Mn (Fmmm): choosing the pressure to reach a given lattice parameter c

The question here is at which pressure the lattice parameter c of Mn (Fmmm) reaches 4.00 Å, within 0.01 Å. I answered it with PBE calculations in VASP 6.6.1. Only a fixed set of settings could be run, namely 0, 5, 10, 15 and 20 GPa.

I began at 5 GPa, which gave 4.03 Å. It is known that pressure usually shortens the lattice parameters. Because the current value was too high, this pointed to 10 GPa as the next setting, and the run there gave 4.00 Å. The result meets the target of 4.00 Å within the tolerance, which ended the search after two runs.